## Ga3As2P (Cc): biaxial strain in the (010) plane required for a target band gap

The aim is the biaxial strain in the (010) plane that brings the band gap of Ga3As2P (Cc) to 0.61 eV, within 0.02 eV. Calculations with PBEsol in VASP 6.6.1 answer this. Computations were restricted to 0, +0.75, +1.5 and +2.25 %.

The first run, at 0 %, gives 0.87 eV. The first run used an extreme setting and gave a value above the target, so only settings on one side remain. The next is +0.75 %, which gives 0.75 eV.

A linear estimate from the last two runs puts the target at about +1.62 %. The nearest setting available is +1.5 %, which gives 0.60 eV. This lies within tolerance, so the search stops after three runs.